# Setting the mean nearest-neighbour distance of La2Ti3Ag2O10 (I4/mmm) by varying the pressure

The task is to find the pressure at which La2Ti3Ag2O10 (I4/mmm) has a mean nearest-neighbour distance of 1.957 Å, to within 0.001 Å. Each run uses LDA in Quantum ESPRESSO 7.5. Runs can only be done at 0, 2.5, 5, 7.5 and 10 GPa. Nothing in between is available.

The first run, at 0 GPa, gives 1.977 Å.

The value so far is too high. Since pressure usually brings the atoms closer together, the next run moves to 5 GPa, which gives 1.963 Å.

From a linear estimate through the last two points, the target lies near 7.1 GPa. The closest available setting, 7.5 GPa, yields 1.957 Å.

This meets the tolerance, which ends the search after three runs.